A target change in volume per atom among point defects in crystals that contain sulfur

Which of 9 point defects in crystals that contain sulfur has a change in volume per atom of −0.43 %, within 0.09 %? The change in volume per atom is calculated with PBE+D3(BJ) in VASP, one candidate at a time.

Previous work has computed the distance to the site's neighbours for each candidate. The table collects these values.

| candidate | crystal structure | defect | mean distance to neighbours (Å) |
|---|---|---|---|
| Sn4Te2Se5S | P3m1 | 25% Bi | 2.9958 |
| In3SbSe4S2 | Cm | 25% As | 2.6936 |
| ZrHf2SeS5 | P3m1 | 12.5% V | 2.4866 |
| WMoSe2S2 | P-3m1 | Nb-doped, cell of 36 atoms | 2.5027 |
| HfSeS | P3m1 | Bi-doped, +1.5% biaxial strain in the (0001) plane, cell of 27 atoms | 2.9559 |
| GeSnSe3S | P3m1 | Bi-doped, −1.6% biaxial strain in the (0001) plane, cell of 24 atoms | 2.7335 |
| W2Mo2SeS7 | P3m1 | Cl-doped, cell of 48 atoms | 2.4979 |
| GaIn3S4 | P3m1 | 6.25% Cl | 2.7178 |
| In4Te2SeS | P3m1 | Bi-doped, −1% biaxial strain in the (0001) plane, cell of 32 atoms | 2.9331 |

Earlier results for point defects in crystals that contain sulfur show a pattern. Those with a larger distance to the site's neighbours mostly have a larger change in volume per atom. That helps steer the search.

The first candidate is Nb-doped WMoSe2S2. Its change in volume per atom comes out at 0.05 %. This is above the target. A candidate with a smaller distance to the site's neighbours should help, and ZrHf2SeS5 with 12.5% V has one, at 2.4866 Å. Its result is −1.66 %. This is below the target. A candidate with a larger distance to the site's neighbours should help, and Cl-doped W2Mo2SeS7 has one, at 2.4979 Å. Its result is −0.44 %. This crystal is the one the search was looking for.